We search among 14 films that contain indium for one with a surface energy of 1.669 J/m² within 0.040 J/m², computing one candidate after the other with PBE in the unnamed plane-wave code.

Earlier calculations supply the mean nearest-neighbour distance for all candidates. We list them in the table below.

```
candidate,crystal structure,film,mean nearest-neighbour distance (Å)
In3Ni2(0001),P-3m1,16.1 Å,2.67
InAgSe2(110),I-42d,8.8 Å,2.59
ScAlIn2N4(010),Cm,6.9 Å,1.97
In4AuPt(11-20),R-3m,4.6 Å,2.79
In5AsN4(100),Imm2,7.3 Å,2.19
In2SbP(11-20),R-3m,4.0 Å,2.64
Al3In3Sb2AsP3(10-10),P31m,18.9 Å,2.52
YScAlInN4(010),Cm,5.3 Å,1.98
Al2InN3(11-20),P3m1,4.9 Å,1.88
GaInAsP(010),Cm,4.1 Å,2.40
AlGaInBSb4(010),Cm,4.3 Å,2.45
InCuO2(11-20),P6_3/mmc,6.7 Å,1.91
In2CO(11-20),R3m,7.4 Å,2.15
AlGaIn2N4(11-20),P3m1,5.1 Å,1.94
```

Earlier results for films that contain indium show that those with a larger mean nearest-neighbour distance mostly have a lower surface energy. We use this to guide the choice.

The first candidate is GaInAsP(010), and its surface energy comes out as 0.370 J/m². The value lies below the target, so the next candidate has a smaller mean nearest-neighbour distance: Al2InN3(11-20) at 1.88 Å, giving 1.657 J/m². This meets the target 1.669 J/m², so this crystal is the one we look for. The search ends after two runs.